Which of the films with (10-10) faces meets a target surface energy

This search uses PBEsol in VASP to calculate the surface energy of 10 films with (10-10) faces, one at a time, until one comes to 0.67 J/m² within 0.09 J/m². Each candidate's mean nearest-neighbour distance is available from earlier work, summarised here:

```
candidate,crystal structure,film,mean nearest-neighbour distance (Å)
CrSb(10-10),NiAs type,3.4 Å,2.64
Cd2SeS(10-10),P6_3mc,11.0 Å,2.51
La2CdPd4Pb(10-10),P-3m1,12.1 Å,2.79
InP(10-10),wurtzite,14.4 Å,2.51
HfAlNi(10-10),P-62m,17.7 Å,2.52
Mg2Pb(10-10),CdI2 type,14.7 Å,3.08
Pt2Ge(10-10),P-62m,11.8 Å,2.48
Mg5Pb(10-10),P-62m,14.5 Å,3.13
Zr2NbN3(10-10),P-3m1,8.3 Å,2.12
TaNb2C3(10-10),P-3m1,5.4 Å,2.05
```

For films with (10-10) faces, earlier data suggest the mean nearest-neighbour distance and the surface energy mostly move in opposite directions: a larger mean nearest-neighbour distance usually means a lower surface energy. This steers the search.

Candidate one is La2CdPd4Pb(10-10), and it gives 1.32 J/m².

That is too high, so a crystal with a larger mean nearest-neighbour distance is next: Mg2Pb(10-10), whose mean nearest-neighbour distance is 3.08 Å. It gives 0.63 J/m².

That is a match, which ends the search after two runs.